Calculations with GFN1-xTB in tblite 0.8.0 are used to find the strain along [1-100] under uniaxial stress at which Si4SnC5 (P3m1) has a mean nearest-neighbour distance of 1.9252 Å, to within 0.0007 Å. No settings other than -3, -2, -1 and 0 % were considered in the runs.

At 0 %, the first run yields 1.9342 Å.

So far the value is too high. -2 % is tried next, since stretching a crystal usually moves its atoms apart. It gives 1.9249 Å.

This is within the tolerance, and the search is ended.